Searching films with (010) faces for a target ionisation energy

Among 8 films with (010) faces, we seek one whose ionisation energy is 2.5 eV, within 0.1 eV. Calculations with PBE in PySCF check the candidates one at a time. Before these calculations, the structures had been relaxed with PBEsol.

For each candidate, the band gap comes from earlier calculations. They are listed here.

```json
[
  {"candidate": "Ag2Se(010)", "crystal structure": "Cmcm", "film": "3.9 Å", "band gap (eV)": 1.5},
  {"candidate": "InAlN2(010)", "crystal structure": "Pmc2_1", "film": "5.8 Å", "band gap (eV)": 1.3},
  {"candidate": "CdHg2Te2S(010)", "crystal structure": "–", "film": "14 Å, S at the surface", "band gap (eV)": 0.3},
  {"candidate": "In3SbP2(010)", "crystal structure": "Imm2", "film": "12.9 Å", "band gap (eV)": 0.5},
  {"candidate": "AlIn2Sb2P(010)", "crystal structure": "Imm2", "film": "11.0 Å", "band gap (eV)": 0.3},
  {"candidate": "LaSi(010)", "crystal structure": "Pnma", "film": "4.0 Å", "band gap (eV)": 0.2},
  {"candidate": "CsPbBr3(010)", "crystal structure": "Pnma", "film": "6.8 Å", "band gap (eV)": 3.5},
  {"candidate": "CdHg2Te3(010)", "crystal structure": "–", "film": "14 Å, Te at the surface", "band gap (eV)": 0.8}
]
```

Earlier results for films with (010) faces show a pattern. Those with a larger band gap mostly have a higher ionisation energy. This guides the choice of the next candidate.

1. Ag2Se(010) comes first. It gives 5.2 eV.
2. That is too high. So the next crystal should have a smaller band gap. We pick LaSi(010), with 0.2 eV. It gives 2.5 eV.

This crystal is the one that was sought, and the search stops.